Which of 11 crystals that contain antimony has a maximum zone-centre phonon frequency without LO shift of 219.2 cm⁻¹ within 6.0 cm⁻¹? To answer this, the maximum zone-centre phonon frequency without LO shift was calculated candidate by candidate using PBEsol in SIESTA.

The mean nearest-neighbour distance of each candidate, taken from earlier calculations, is listed below.

| candidate | mean nearest-neighbour distance (Å) |
|---|---|
| AlSb (P4/mmm) | 3.07 |
| MnSb (NiAs type) | 2.71 |
| GeSb2Te2Se2 (R-3m) | 2.92 |
| CaZn2BiSb (Pmmm) | 2.71 |
| Na3SbSe4 (I-43m) | 2.73 |
| AlGaInSb3 (P3m1) | 2.70 |
| ScSb (rock salt) | 2.91 |
| Ga2SbAs2P (Imm2) | 2.47 |
| BiSbO4 (Cmmm) | 2.08 |
| TaRuSb (half-Heusler) | 2.66 |
| AlGa2Sb3 (I-4m2) | 2.67 |

Earlier results for crystals that contain antimony show that those with a larger mean nearest-neighbour distance mostly have a lower maximum zone-centre phonon frequency without LO shift. This trend guided the choice of candidates.

The calculation for AlGa2Sb3, taken first, yields 331.1 cm⁻¹.

To lower the result, a candidate with a larger mean nearest-neighbour distance was selected: ScSb, with 2.91 Å. It gives 219.5 cm⁻¹.

The result matches the target of 219.2 cm⁻¹ within the tolerance, so this is the crystal sought.